To find out at which pressure the density of Al3Cu3N2F6 (P-4m2) equals 4.689 g/cm³ to within 0.020 g/cm³, a series of PBE calculations was run in Quantum ESPRESSO. Only the settings 0, 2, 4 and 8 GPa were available for the runs.

I started with a run at 0 GPa, which gives 4.519 g/cm³. It is known that pressure raises the density. As the current value was too low, this pointed towards 4 GPa, and that run returned 4.700 g/cm³. This is close enough to the target of 4.689 g/cm³, so the search ended after two runs. Interpolation between the runs places exactly 4.689 g/cm³ at roughly 3.76 GPa.